**Searching crystals of space group Cm for a target band gap**

I looked for a crystal among 11 crystals of space group Cm with a band gap of 1.506 eV, give or take 0.100 eV. Each candidate was calculated in turn with GLLB-SC in GPAW 26.7.0. Structure relaxation was done earlier with PBE+D3(BJ), and I kept those structures here. This table gives the mean atomic mass of each candidate, known before the search.

```
candidate     mean atomic mass (u)
Zr2CdHgP3Cl3                  69.5
MgCdBr2Cl2                    61.2
HfSn2Se2S4                    78.0
Mo2SeS3                       61.2
GaInTeSe                      97.8
Ta2BiPS4O4                    66.2
Bi2Sb2Se3S3                   99.5
WMoS4                         68.0
Ga3Se2S                       66.5
Cd2SbPS6                      57.0
BiSbS3                        85.4
```

In earlier results for crystals of space group Cm, the band gap is mostly smaller when the mean atomic mass is higher. This trend guides the choice.

The first candidate is GaInTeSe, and its band gap comes out as 0.764 eV.

To bring the value up I chose BiSbS3, with a lower mean atomic mass (85.4 u). It gives 1.467 eV.

This crystal fits the target within the tolerance, and I stopped the search after two runs.